Candidates among crystals of four elements for a required effective hole mass

An effective hole mass of 1.980 mₑ, within 0.070 mₑ, was sought among 14 crystals of four elements by calculating one candidate at a time with PBEsol in GPAW 26.7.0. Before the present calculations, all structures had been relaxed using LDA. The band gap of each candidate, as known from earlier calculations, is listed in the following table.

```
candidate	structure	band gap (eV)
Zr2SnPbO6	Pmm2	1.463
MgZn2CdO4	Pm	0.685
Al3GaSbAs3	Cm	0.850
YScAl2N4	P2/m	0.503
K2PtSeS	Pmmm	0.947
La2SnPbO6	R3	2.558
Ge4SN4O	Cm	2.722
ScAl2InAs4	P3m1	0.552
B3SbAsP	Imm2	0.524
ZnCd3Te2Se2	Cmm2	0.551
Al3In3As5P	P3m1	0.623
Al3SbAsP	Imm2	1.007
ScGaIn2O6	R3	2.526
YScGaN3	Imm2	0.836
```

In the search, use was made of the tendency, seen in earlier results for crystals of four elements, of a larger band gap to go mostly with a larger effective hole mass.

The first candidate is Ge4SN4O, whose effective hole mass was calculated as 2.084 mₑ. The target having been exceeded, La2SnPbO6 was chosen for its smaller band gap of 2.558 eV. Its calculation gave 1.990 mₑ. Since the result corresponds to the target of 1.980 mₑ, this crystal was taken as the one sought.